## Finding the pressure that sets the mean nearest-neighbour distance of GaIn4Sb5 (R3m)

The mean nearest-neighbour distance of GaIn4Sb5 (R3m) should come to 2.7859 Å, give or take 0.0050 Å. We vary the pressure and compute the mean nearest-neighbour distance with PBE in VASP. The available settings are 0, 1.5, 3 and 6 GPa. No other settings can be run.

First run: 0 GPa, giving 2.8172 Å. The current value is too high, and pressure usually brings the atoms closer together. We therefore try 3 GPa and get 2.7561 Å. From the last two runs, a straight line hits the target at roughly 1.5 GPa. At 1.5 GPa, the closest setting, the result is 2.7841 Å. This is within the tolerance, so the search ends.